Hf2WMo3N6 (P3m1): adjusting the pressure to match a given lattice parameter a

We want the pressure that brings the lattice parameter a of Hf2WMo3N6 (P3m1) to 2.875 Å, with a tolerance of 0.001 Å. To find it, we run calculations with PBEsol in VASP 6.6.1 at several settings. Keep in mind that results can be obtained for 0, 2, 4 and 6 GPa only, so those are the settings we can check.

The first run, at 0 GPa, gives 2.888 Å.
The current value is too high, and pressure usually shortens the lattice parameters. Both together point to 4 GPa as the next setting. Running it gives 2.875 Å.
That is close enough to the target of 2.875 Å, and we can stop.